The density of AlRu (CsCl type) should come to 7.95 g/cm³, within 0.02 g/cm³. I search over the pressure, with r2SCAN in the unnamed code. My choice is limited to -2, -1, 0, 0.3, 0.7, 1.5, 3, 5, 7.5 and 10 GPa.

The first run, at 0 GPa, gives 8.01 g/cm³.

So far the result is too high. I know that pressure raises the density. That points to -1 GPa, and there I got 7.98 g/cm³.

Drawing a straight line through the last two results, I expect the target at about -2.00 GPa. At -2 GPa, the nearest setting, the result is 7.94 g/cm³.

That meets the target of 7.95 g/cm³, and I end the search.

The runs described above, in the order they were made:

| pressure (GPa) | density (g/cm³) |
|---|---|
| 0 | 8.01 |
| -1 | 7.98 |
| -2 | 7.94 |